We determine the biaxial strain in the (001) plane at which BaZrSb6 (C2/m) has an in-plane stress of 0.6 GPa. The tolerance is 0.1 GPa. Calculations use PET-MAD-S 1.6 as implemented in UPET. Calculations are available only at -2.4, -1.2, +1.2 and +2.4 %.

At +2.4 %, the first calculation yields 1.2 GPa. The current result is too high. It is known that more stretching needs more tensile stress. This points to +1.2 %, which yields 0.6 GPa. This is within the tolerance, so no further run is needed.